## Looking for the right Fermi velocity among crystals of space group Cmmm

There are 10 crystals of space group Cmmm to choose from, and the target is a Fermi velocity of 2.2 ×10⁵ m/s, within 0.1 ×10⁵ m/s. Each candidate gets its own PBEsol calculation in CP2K. The structures themselves come from an earlier relaxation with PBE.

Known values of mean atomic mass for all candidates are collected below.

| candidate | mean atomic mass (u) |
|---|---|
| AgW | 145.86 |
| Ti3Mn | 49.63 |
| VW | 117.39 |
| TaMn | 117.94 |
| NbVSi2 | 50.00 |
| TaRe | 183.58 |
| VMoSi2 | 50.77 |
| TaNb | 136.93 |
| AlW | 105.41 |
| TaMo | 138.45 |

Previous results offer a hint for crystals of space group Cmmm: where the mean atomic mass is higher, the Fermi velocity is mostly higher too.

Starting with NbVSi2, the calculation gives 5.0 ×10⁵ m/s. Too high, then. Next is Ti3Mn, whose mean atomic mass of 49.63 u is lower, and it yields 2.3 ×10⁵ m/s. This is the crystal the search was looking for, found after two runs.